Crystals that contain aluminium: selection by minimum direct gap

This entry seeks a crystal with a minimum direct gap of 3.781 eV, within 0.100 eV, among 12 crystals that contain aluminium. Each candidate is calculated in turn with rVV10, using the unnamed code. Earlier calculations give the formation energy of every candidate, as set out in the following table.

| candidate | structure | formation energy (eV/atom) |
|---|---|---|
| AlB5N6 | P-62m | -1.1298 |
| AlB5P6 | P-62m | 0.0303 |
| AlB5As6 | P-62m | 0.4146 |
| RbKAl2F8 | Cmmm | -3.5142 |
| AlB3N4 | P-6m2 | -0.6694 |
| AlB2PN2 | Amm2 | -0.5138 |
| AlB5N6 | P-6m2 | -0.8171 |
| AlBP2 | Amm2 | 0.0848 |
| AlB5P2N4 | P3m1 | -0.1120 |
| AlN | wurtzite | -1.5283 |
| AlN | P-6m2 | -1.0906 |
| Al2GaB3N6 | P-6m2 | -0.2954 |

The choice is guided by earlier results for crystals that contain aluminium, in which a higher formation energy is mostly accompanied by a smaller minimum direct gap.

AlBP2 is taken first. Its minimum direct gap is 0.911 eV. The result falls short of the target. The next candidate is therefore AlN (wurtzite), whose formation energy is lower at -1.5283 eV/atom, and it yields 4.066 eV. From the last two results, a linear estimate suggests a formation energy of about -1.3826 eV/atom. The remaining candidate nearest to this is AlB5N6 (P-62m) (-1.1298 eV/atom), giving 3.749 eV. With the target of 3.781 eV met within the tolerance, the search ends here, after three runs, with this crystal.